## Pressure as a control on the lattice parameter a of AlPd (CsCl type)

The task is to find the pressure at which the lattice parameter a of AlPd (CsCl type) reaches 3.025 Å, within 0.005 Å, using PBEsol calculations in CP2K 2026.2. Only the settings 0, 5, 10 and 20 GPa were available for the runs.

The first run, at 0 GPa, gives 3.057 Å. It is known that pressure usually shortens the lattice parameters. With the current value too high, this points to 5 GPa, and the result there is 3.028 Å. That result lies close enough to 3.025 Å, so no further run is needed.